The task is to find the biaxial strain in the (100) plane at which Ge4Sn4Te7Se (Cm) has a volume per atom of 29.942 Å³, within 0.020 Å³. The runs use r2SCAN in VASP. Only the following settings are available: -2.25, -1.5, -0.75 and 0 %.

The search begins at -1.5 %, with a result of 30.029 Å³.

Because stretching a crystal usually gives it more volume and the current value is too high, the next setting to try is -2.25 %. This yields 29.934 Å³.

The target was 29.942 Å³. This result is within the tolerance, so the search ends.

For exactly 29.942 Å³, interpolation gives about -2.187 %.